The band gap of Si2GeSnO8 (Pm) depends on the biaxial strain in the (001) plane. We seek the setting that gives 3.304 eV, within 0.030 eV, using calculations with r2SCAN in VASP 6.6.1. The structures on which these results rest had been relaxed with PBEsol beforehand. Runs may be carried out at -2, -1, 0, +1 and +2 %, and at no other settings.

At 0 %, the initial run gives 3.031 eV. The result lies below the target. To learn in which direction to move, we make a second run at -1 % and obtain 3.166 eV. From a linear estimate based on the last two runs, the target should be reached at about -2.0 %. The run at -2 %, the nearest possible setting, gives 3.314 eV. This agrees with the target within the tolerance, and the search concludes.